We have 8 crystals that contain aluminium and want one whose mean nearest-neighbour distance is 2.1886 Å, give or take 0.0200 Å. The mean nearest-neighbour distance is calculated with PBE in Quantum ESPRESSO 7.5, one candidate at a time. Each candidate's mean atomic mass is known in advance, and the list is below.

\begin{tabular}{lrr}
\hline
candidate & structure & mean atomic mass (u) \\
\hline
Ti2AlCuO6 & R3 & 28.23 \\
Al7Rh3WMo & P312 & 64.78 \\
YAl2InN4 & P3m1 & 39.21 \\
AlGaTlP3 & Imm2 & 65.67 \\
Al2GaAsP2 & P3m1 & 43.43 \\
Al3InO6 & R-3 & 29.18 \\
Co3AlB & Pm-3m & 42.92 \\
Sc2AlInN4 & P2/m & 35.97 \\
\hline
\end{tabular}

In earlier results for crystals that contain aluminium, those with a higher mean atomic mass have tended to show a larger mean nearest-neighbour distance, and we use that to choose the next candidate.

1. Our first calculation, for Al3InO6, gives 1.9117 Å.
2. The result is below the target, so the next pick has a higher mean atomic mass. That is Al2GaAsP2, with 43.43 u, and it gives 2.4013 Å.
3. Drawing a straight line through the two latest results, the target should sit at a mean atomic mass of roughly 37.24 u. Among those left, Sc2AlInN4 is nearest at 35.97 u. Its result is 2.1951 Å.

That matches the target of 2.1886 Å, so this crystal is our answer and the search is done.